# Progress on adjusting biaxial strain in the (001) plane to bring the volume per atom of HgPd (P4/mmm) to a target value

The question for HgPd (P4/mmm) is at which biaxial strain in the (001) plane its volume per atom reaches 18.326 Å³, within 0.004 Å³. We answer it with PET-OMat-S calculations in UPET 0.3.1. The available settings are 0, +1.5, +3 and +4.5 %, and any answer must come from this list.

Our first calculation was done at 0 %. It gives 18.104 Å³. Our current value was too low. Physics helps here: stretching a crystal usually gives it more volume. That fixes the side of the next setting, +1.5 %, and the run there gave 18.229 Å³.

A linear estimate from the two most recent runs gives about +2.7 %. The nearest available setting is +3 %, which yields 18.312 Å³. Since the last step did not go far enough, the next setting is +4.5 %, further in the same direction, with a result of 18.334 Å³. The target of 18.326 Å³ lies between the results for +3 % and +4.5 %, which are neighbouring settings, but neither result falls within the tolerance. The closest is +4.5 %, at 18.334 Å³. A straight line between the two results reaches the target at about +4.0 %.